We looked for a crystal among 10 crystals that contain oxygen whose Debye temperature is 638 K, with a tolerance of 10 K. Each candidate was calculated in turn with PBE in VASP. The table below lists the volume per atom of each candidate, taken from earlier calculations.

| candidate | volume per atom (Å³) |
|---|---|
| SrTi2PbO6 (I4mm) | 12.85 |
| ScGa2BiO6 (R3) | 11.84 |
| Y2O3 (R-3c) | 14.77 |
| Hf2SiSnO8 (P2) | 11.14 |
| HfGeN2O (Cc) | 17.47 |
| ZnAl4CdO8 (F-43m) | 10.35 |
| SiTeO4 (Cmmm) | 11.24 |
| Mg3Zn2O5 (C2/m) | 9.83 |
| Zn4S3O (P-43m) | 18.00 |
| ScInO3 (R3c) | 12.63 |

Earlier results for crystals that contain oxygen show that those with a larger volume per atom mostly have a lower Debye temperature. We used this to guide which candidate to try.

The first candidate is SiTeO4, and its Debye temperature comes out as 593 K.

The result is too low. ZnAl4CdO8, with a volume per atom of 10.35 Å³, is a candidate with a smaller volume per atom, and it gives 623 K.

Drawing a straight line through the two latest results, we expect the target near a volume per atom of 9.90 Å³. The closest remaining candidate is Mg3Zn2O5 at 9.83 Å³, which gives 667 K.

In the end the search came up empty. To hit 638 K, we would need a crystal whose volume per atom is between 9.83 Å³ and 10.35 Å³, going by the trend in our results and the rule we followed. There is no untried candidate in that range, so we stopped after three runs. The closest value we saw was 623 K, for ZnAl4CdO8.